Our goal is a defect formation energy of 1.8 eV, within 0.1 eV, and the candidates are 12 point defects in crystals that contain tellurium. Each is calculated separately with PBEsol using GPAW 26.7.0. Earlier calculations give the maximum shift of a host atom of each candidate, and these values are listed in the table below.

| candidate | crystal structure | defect | max. shift of a host atom (Å) |
|---|---|---|---|
| ZnCdTeSe | R3m | Cd-on-Zn antisite, cell of 28 atoms | 0.1 |
| Ge3SnTe4 | Cm | Te vacancy (site 2 of 3), cell of 23 atoms | 3.2 |
| ScAlTeC | R3m | Sc vacancy, cell of 27 atoms | 0.7 |
| Cd2TeS | R3m | Te-on-S antisite, cell of 28 atoms | 0.2 |
| Ga6Te2Se3S | – | Se vacancy (site 2 of 2), sheet, cell of 35 atoms | 0.3 |
| Bi2Sb2Te3Se3 | – | Se-on-Sb antisite (3-fold site), sheet, cell of 20 atoms | 0.8 |
| Zn4TeSe2S | Pm | Te-on-Se antisite (site 1 of 2), cell of 32 atoms | 0.1 |
| CdPbTe2 | R-3m | Pb-on-Cd antisite, cell of 28 atoms | 0.1 |
| Ge3Sn3TeSe5 | P3m1 | Sn vacancy (site 1 of 3), cell of 35 atoms | 0.1 |
| Ga2Tl2Te3Se | Fmm2 | Se vacancy, cell of 31 atoms | 0.3 |
| Cd3Te2Se | Pm | Te-on-Se antisite (site 2 of 2), cell of 24 atoms | 0.1 |
| Ge3TeSeS | Cm | Se-on-Te antisite, cell of 24 atoms | 0.1 |

Earlier results for point defects in crystals that contain tellurium show that those with a larger maximum shift of a host atom mostly have a higher defect formation energy as well. This trend guides the choice of which candidate to try next.

The first candidate is the Pb-on-Cd antisite in CdPbTe2, and its defect formation energy comes out as -0.2 eV.

Since the value lies below the target, we turn to a crystal with a larger maximum shift of a host atom, namely the Se-on-Sb antisite in Bi2Sb2Te3Se3 with 0.8 Å, and obtain 1.2 eV.

Because the last value is too low, the next candidate should have a larger maximum shift of a host atom. The Te vacancy in Ge3SnTe4, at 3.2 Å, is chosen and yields 1.8 eV.

The Te vacancy in Ge3SnTe4 meets the target with 1.8 eV, after three runs in all.